For TaGaCu4O8 (I-4m2) we set out to find the pressure at which its mean nearest-neighbour distance reaches 1.8778 Å, within 0.0005 Å, by calculation with r2SCAN in the unnamed code. Our runs are restricted to 0, 2, 4, 6 and 8 GPa, which means any answer must come from among these points.

At 4 GPa, the first calculation returned 1.8740 Å. Since pressure usually brings the atoms closer together, and the value found so far was too low, the search shifted to 0 GPa, where the result was 1.8780 Å.

That is close enough to the target of 1.8778 Å, and no further runs were needed. Exactly 1.8778 Å would, on interpolating between the runs, be reached at about 0.20 GPa.